## Adjusting pressure to reach a target band gap for ZnSe (zinc blende)

PBEsol+D3 calculations in PySCF are used to find the pressure at which ZnSe (zinc blende) has a band gap of 1.24 eV, to within 0.01 eV. Geometry relaxation was done separately, with PBEsol. The available settings are 0, 0.5, 1 and 2 GPa, and no runs can be made at other values.

First run at 1 GPa: 1.26 eV.
The value is above the target, and the direction is not yet known. Second run at 0 GPa gives 1.20 eV.
From a linear estimate, the target lies at about 0.67 GPa. Running the nearest setting, 0.5 GPa: 1.23 eV.
That is near enough to 1.24 eV, so the search ends after three runs.